### Finding the biaxial strain in the (0001) plane at which Sb2Te3 (R-3m) reaches a target density

This search varies the biaxial strain in the (0001) plane for Sb2Te3 (R-3m) until its density comes within 0.020 g/cm³ of 6.807 g/cm³. Each run uses PBE+D3(BJ) in VASP 6.6.1. Runs are possible only at -4.5, -3, -1.5 and 0 %.

Starting at 0 %, the calculation returns 6.610 g/cm³.
With the value too low, the search turns to −3 %, because stretching a crystal usually lowers its density. The run gives 6.806 g/cm³.
With this result inside the tolerance, the search ends. It takes two runs in all.